This record asks which of 11 crystals of space group Pmm2 has an estimated Vickers hardness of 4.4 GPa, to within 0.1 GPa. The estimated Vickers hardness is calculated for one candidate at a time with PET-OMat-S in UPET. Previous calculations supply the volume per atom of each candidate, shown in the table that follows.

| candidate | volume per atom (Å³) |
|---|---|
| Ga2In2Sb3As | 31.50 |
| Al4As3P | 22.84 |
| GaBAsP | 17.15 |
| AlGaIn2Sb2As2 | 29.77 |
| Al5GaAs5P | 23.10 |
| AlGaInSb3 | 32.17 |
| GaInAsP | 25.06 |
| In4SbAs2P | 30.40 |
| AlIn5As4P2 | 27.40 |
| Ga3InSbP3 | 24.14 |
| Al4SbAs3 | 25.09 |

Earlier work on crystals of space group Pmm2 suggests that their volumes per atom and estimated Vickers hardnesses mostly move in opposite directions, a larger volume per atom going with a lower estimated Vickers hardness. That guided the selection here.

The first candidate is AlGaIn2Sb2As2, with an estimated Vickers hardness of 3.9 GPa. Too low. Moving to a smaller volume per atom, the search takes Al4SbAs3, at 25.09 Å³, which returns 5.5 GPa. Draw a straight line through the last two results. It reaches the target near a volume per atom of 28.31 Å³. The closest remaining candidate is AlIn5As4P2 (27.40 Å³), and it gives 4.4 GPa. The search ends with this crystal, whose result is within the tolerance.